Which of 14 crystals that contain zirconium has a longitudinal speed of sound of 4.5 km/s, within 0.1 km/s? Candidates were calculated one at a time using MACE-MPA-0 in MACE. Values of volume per atom for all candidates, taken from previous calculations, were as follows.

| candidate | volume per atom (Å³) |
|---|---|
| Zr2VN3 (Immm) | 11.28 |
| SrSc2ZrO6 (Pmc2_1) | 12.59 |
| Zr3Hf2Se10 (R-3m) | 22.04 |
| SrZrO3 (cubic perovskite) | 14.78 |
| Ba3ZrSn2O9 (P4/mmm) | 14.93 |
| ZrHf2NbO8 (R3m) | 10.94 |
| ZrNbN2 (P4/mmm) | 11.64 |
| ZrTi4N5 (Immm) | 10.17 |
| ZrTiPb2O6 (P4/mmm) | 13.70 |
| Zr3Hf2O10 (C2/m) | 11.22 |
| BaSrZr2O6 (Fm-3m) | 15.10 |
| Ba3Zr2TiO9 (P-3m1) | 14.62 |
| ZrHfPtP (P2_1/m) | 17.93 |
| ZrTiSi3Ge (C2) | 15.71 |

Earlier results for crystals that contain zirconium showed that those with a larger volume per atom mostly had a lower longitudinal speed of sound. This trend was used to choose the next candidate.

The search started with ZrHf2NbO8, which gave 6.8 km/s. With the result too high, the search moved to a larger volume per atom: ZrHfPtP (17.93 Å³), which gave 4.6 km/s. The result met the target of 4.5 km/s within the tolerance, so this was the crystal being sought.